Find one of 11 crystals of three elements whose maximum zone-centre phonon frequency without LO shift is 84.8 cm⁻¹, within 20.0 cm⁻¹. You compute the candidates one after another using PBE in VASP.

Previous calculations supply the bulk modulus of all candidates, listed below.

```json
[
  {"candidate": "AlGa4Sb5", "structure": "I-4m2", "bulk modulus (GPa)": 45.26},
  {"candidate": "CsRbI2", "structure": "R-3m", "bulk modulus (GPa)": 8.92},
  {"candidate": "CoAuAs2", "structure": "P-3m1", "bulk modulus (GPa)": 110.09},
  {"candidate": "ZrTa2N3", "structure": "P-62m", "bulk modulus (GPa)": 278.99},
  {"candidate": "GaIn4As5", "structure": "Imm2", "bulk modulus (GPa)": 50.24},
  {"candidate": "In2SbP", "structure": "P3m1", "bulk modulus (GPa)": 44.73},
  {"candidate": "Ca2GeO4", "structure": "Pbam", "bulk modulus (GPa)": 125.92},
  {"candidate": "GaInO3", "structure": "P6_3/mmc", "bulk modulus (GPa)": 167.36},
  {"candidate": "GaIn3N4", "structure": "P-43m", "bulk modulus (GPa)": 131.21},
  {"candidate": "AlGa4As5", "structure": "R3m", "bulk modulus (GPa)": 62.22},
  {"candidate": "Al4CuIr", "structure": "I422", "bulk modulus (GPa)": 128.26}
]
```

The choice follows a trend from earlier results for crystals of three elements. Where the bulk modulus is higher, the maximum zone-centre phonon frequency without LO shift is mostly higher as well.

AlGa4As5 comes first, with a maximum zone-centre phonon frequency without LO shift of 358.2 cm⁻¹. The result lies above the target. You move to a lower bulk modulus and pick In2SbP (44.73 GPa), which yields 279.2 cm⁻¹. Since the value exceeds the target, CsRbI2 comes next, with a lower bulk modulus of 8.92 GPa. It gives 71.0 cm⁻¹. That matches the target of 84.8 cm⁻¹, and the search ends after three runs.